The search asks which of 15 crystals of two elements has a minimum direct gap of 4.2 eV, within 0.2 eV. The minimum direct gap is calculated with HSE06@PBE in GPAW, one candidate at a time. The geometries come from an earlier relaxation with PBEsol and were kept as they were for the present calculations.

The table below gives the mean atomic mass of each candidate, which was already known before the search began.

```
candidate    structure  mean atomic mass (u)
NaBr       zinc blende                    51
MgS        zinc blende                    28
SiS2                Cc                    31
AlP        zinc blende                    29
SiC3              Imm2                    16
TeSe                C2                   103
KBr          rock salt                    60
BaBr2            P-62m                    99
GaP           wurtzite                    50
PtAs2             Pa-3                   115
CdSe       zinc blende                    96
IrF3              R-3c                    62
SiO2          P4_2/mnm                    20
InP           wurtzite                    73
Ag2S              Cmcm                    83
```

In earlier results for crystals of two elements, a smaller minimum direct gap mostly appears together with a higher mean atomic mass, and the search used this relation to decide which candidates to calculate.

For MgS, the first crystal tried, the result is 4.5 eV. Since the value lies above the target, the search moves to a higher mean atomic mass and takes AlP (29 u), which yields 4.2 eV. That result matches the target of 4.2 eV, so this crystal is the one that was sought.